Out of 9 crystals of two elements, we want the one with a minimum direct gap of 3.78 eV within 0.10 eV. The minimum direct gap comes from TPSS calculations in VASP, done candidate by candidate. We did not relax the structures again here. They come from an earlier relaxation with LDA. The table below lists the mean atomic mass of each candidate, which is already known.

| candidate | mean atomic mass (u) |
|---|---|
| HfO2 (fluorite) | 70 |
| NiAs2 (C2/c) | 70 |
| GeO2 (rutile) | 35 |
| AlP (zinc blende) | 29 |
| PtAs2 (C2/c) | 115 |
| PdAs2 (C2/c) | 85 |
| Ge3N4 (Fd-3m) | 39 |
| Si3Ge5 (R3m) | 56 |
| GeC (R-3m) | 42 |

Among crystals of two elements, a higher mean atomic mass mostly goes with a smaller minimum direct gap, according to earlier results. This tells us where to look first.

For PdAs2, the first candidate, the minimum direct gap is 0.50 eV. That is too low, so next we take a crystal with a lower mean atomic mass: AlP, whose mean atomic mass is 29 u. It gives 3.74 eV. This is close enough to the target of 3.78 eV, and the search ends with this crystal after two runs.